This search targets a density of 7.97 g/cm³ (within 0.05 g/cm³) for BiSbSe3 (Cm), varying the pressure. All runs use PBE+D3(BJ) in VASP. Runs can be performed at 0, 1.5, 3, 4.5 and 6 GPa, but not at any intermediate setting.

Starting at 0 GPa, we obtain 7.05 g/cm³. So far the value is too low. We know that pressure raises the density, so the search continues with 3 GPa and obtains 7.60 g/cm³. The last two runs suggest, on a straight line, a setting of about 5.0 GPa. We use 4.5 GPa and get 7.80 g/cm³. Drawing a straight line through the latest two points puts the target near 5.8 GPa. At 6 GPa, the closest setting, the result is 7.98 g/cm³. This lies within the tolerance, which completes the search.